**The biaxial strain in the (010) plane at which Zn3HgSe2S2 (Amm2) reaches a target volume per atom**

For Zn3HgSe2S2 (Amm2), we search for the biaxial strain in the (010) plane that gives a volume per atom of 22.43 Å³ within 0.04 Å³. The calculations use PBEsol in Quantum ESPRESSO. The available settings are -1, 0, +1 and +2 %, and no others.

Our first run uses 0 % and returns 22.19 Å³. The value so far is too low. Since stretching a crystal usually gives it more volume, the next run moves to +1 %, which gives 22.45 Å³. This is close enough to the target of 22.43 Å³, which ends the search after two runs.